The aim is to find which of 11 films that contain gallium has a surface energy of 1.7 J/m², within 0.1 J/m². The surface energy is calculated with PBEsol in Quantum ESPRESSO, one candidate at a time. Previous calculations supply the mean nearest-neighbour distance of all candidates, as shown in the table below.

```
candidate	crystal structure	film	mean nearest-neighbour distance (Å)
GaPN2O(010)	Cm	13.2 Å	1.6419
Al3Ga2P4N(010)	Cm	7.4 Å	2.1465
GaInS3(001)	C2/m	14.0 Å	2.3406
Ga3AsP2(100)	I-4m2	5.8 Å	2.3633
AlGa2N3(11-20)	P3m1	7.9 Å	1.8727
AlGaInN3(100)	P2_1	14.7 Å	1.9299
GaAl3N4(11-20)	P3m1	7.8 Å	1.8515
Al2Ga2GeO8(001)	C2/m	15.2 Å	1.8265
ScGaN2(11-20)	R3m	9.9 Å	1.9515
Al2GaAsP2(010)	Imm2	11.7 Å	2.3622
AlGa2In2P5(11-20)	R3m	7.9 Å	2.3723
```

Among films that contain gallium, a larger mean nearest-neighbour distance has mostly gone together with a lower surface energy in earlier results, and the search uses this as a guide.

1. The first candidate is AlGa2N3(11-20), and its surface energy comes out as 2.1 J/m².
2. To bring the value down toward the target, we move to a larger mean nearest-neighbour distance with ScGaN2(11-20), whose mean nearest-neighbour distance is 1.9515 Å. Its result is 1.5 J/m².
3. Joining the last two results with a straight line points to a mean nearest-neighbour distance of about 1.9252 Å. Among those still untried, AlGaInN3(100) (1.9299 Å) is nearest, and its result is 1.7 J/m².

Its result matches the target of 1.7 J/m² within the tolerance, so the search stops after three runs with this crystal.